## Solving for pressure at a prescribed mean nearest-neighbour distance of MgCu2 (cubic Laves)

Target: a mean nearest-neighbour distance of 2.5229 Å within 0.0060 Å for MgCu2 (cubic Laves). Variable: pressure. Calculations: PBEsol, Quantum ESPRESSO. Given: calculations can be carried out at 0, 5, 10, 15 and 20 GPa and at no intermediate or further setting.

The first run is at 20 GPa and gives 2.4753 Å. Result so far: too low. Known relation: pressure usually brings the atoms closer together. Next setting accordingly: 15 GPa. Value: 2.4976 Å.

The linear estimate is about 9.3 GPa, and the nearest setting available is 10 GPa. It gives 2.5236 Å. That meets the target: 10 GPa, with 2.5236 Å, after three runs.